We want the pressure at which Pb3Te2Se (P-3m1) has a band gap of 0.54 eV, give or take 0.01 eV. To find it we run PBE calculations with VASP. What we have to work with is a fixed set of settings, namely 0, 1, 2 and 3 GPa.

We start at 0 GPa, which gives 0.69 eV. The first run lay at the limit of the available settings, and its value is too high. Of the settings left, 1 GPa is taken next. The result is 0.64 eV.

The linear estimate from the last two runs is about 3.0 GPa. We take 3 GPa, as close as we can get, which gives 0.54 eV. That is close enough, and with three runs made the search is finished.